This search covers 11 crystals of space group I-42d that contain sulfur. It seeks a longitudinal speed of sound of 4.00 km/s (tolerance 0.07 km/s) and calculates it with PET-OMat-S in UPET for one candidate at a time.

Earlier calculations give the following volume per atom for the candidates.

```
candidate  volume per atom (Å³)
LiGaS2                   20.463
LiAlS2                   20.100
MgHgS2                   24.903
LiInS2                   23.330
AgGaS2                   22.113
NaGaS2                   23.688
Ga2SiS                   22.289
Hg2SeS                   28.845
GaCuS2                   19.107
CuInS2                   21.727
NaInS2                   27.582
```

Earlier results for crystals of space group I-42d that contain sulfur show that those with a larger volume per atom mostly have a lower longitudinal speed of sound. This guides the choice here.

LiGaS2 is run first and yields 5.15 km/s.

Above the target. A larger volume per atom is tried with MgHgS2 (24.903 Å³), which gives 3.98 km/s.

This is the crystal the search was for, and no further candidate is checked.